Here we search 8 crystals of four elements for a transverse speed of sound of 3.02 km/s. The tolerance is 0.10 km/s. We calculate one candidate after the other with GFN1-xTB in tblite. We already know the volume per atom of each candidate from earlier calculations:

| candidate | structure | volume per atom (Å³) |
|---|---|---|
| GaIn5BiP5 | Pmm2 | 27.77 |
| HfTi3CN3 | P4mm | 9.70 |
| Al3Ga4As6P | I-4m2 | 22.87 |
| B4AsPN2 | P1 | 10.21 |
| B3AsPN | Cm | 10.35 |
| Al3Ga5As4P4 | Cm | 22.46 |
| ZrTi5C2N2 | C2 | 11.57 |
| Si2Ge4SnPb | I-4 | 26.08 |

Earlier results for crystals of four elements show that those with a larger volume per atom mostly have a lower transverse speed of sound. We use this to guide the choice. Our first calculation is for B3AsPN. It gives 5.32 km/s. The result is too high. We move to a larger volume per atom and take Si2Ge4SnPb (26.08 Å³). It gives 2.35 km/s. From the last two results, a straight line points to a volume per atom of roughly 22.53 Å³. We take Al3Ga5As4P4, with 22.46 Å³, as the closest. It gives 2.86 km/s. Too low. The next candidate should have a smaller volume per atom. We choose ZrTi5C2N2, whose volume per atom is 11.57 Å³, and get 3.79 km/s. So far the results point to a window. The wanted crystal should have its volume per atom between 11.57 Å³ and 22.46 Å³. That follows from the data and from the rule we searched by. But no untried candidate sits in that window, so the search closes empty. Closest so far: Al3Ga5As4P4, with 2.86 km/s.